Which of 12 crystals with the cubic Laves structure has a density of 12.9 g/cm³, within 0.3 g/cm³, was determined by calculating the density of the candidates one by one with PBE in VASP.

The mean atomic mass of each candidate, which is already known, is listed in the following table.

| candidate | mean atomic mass (u) |
|---|---|
| V2Ir | 98.03 |
| PdGe2 | 83.89 |
| FeC2 | 26.62 |
| Ru2Sb | 107.97 |
| Ga2Cd | 83.95 |
| IrPb2 | 202.21 |
| Cs2Rb | 117.10 |
| ZrTa2 | 151.04 |
| IrRu2 | 131.45 |
| YZn2 | 73.22 |
| ZnIn2 | 98.34 |
| Hf2Ti | 134.95 |

The choice of the next candidate was based on earlier results for crystals with the cubic Laves structure, according to which a higher mean atomic mass is mostly accompanied by a higher density. The first candidate was Ga2Cd, for which a density of 6.5 g/cm³ was obtained. The result lay below the target. Accordingly, a candidate with a higher mean atomic mass was selected, namely ZrTa2 (151.04 u), which gave 12.3 g/cm³. Since the value fell short of the target, IrPb2, with a higher mean atomic mass of 202.21 u, was calculated next, yielding 12.8 g/cm³. With 12.8 g/cm³, IrPb2 satisfies the target of 12.9 g/cm³, and the search was concluded after three runs.